Search over pressure for a target lattice parameter c of Si3SnC2 (P3m1)

We search for the pressure that brings the lattice parameter c of Si3SnC2 (P3m1) to 10.92 Å ± 0.03 Å, using rev-vdW-DF2 in VASP 6.6.1. The accessible settings are limited to 0, 2, 4 and 8 GPa.

The search begins at 2 GPa, with a result of 10.58 Å. The current value is too low. It is known that pressure usually shortens the lattice parameters. Accordingly, 0 GPa comes next and yields 10.93 Å. This meets the target within the tolerance, which ends the search. Exactly 10.92 Å would lie at about 0.06 GPa, interpolated between the runs.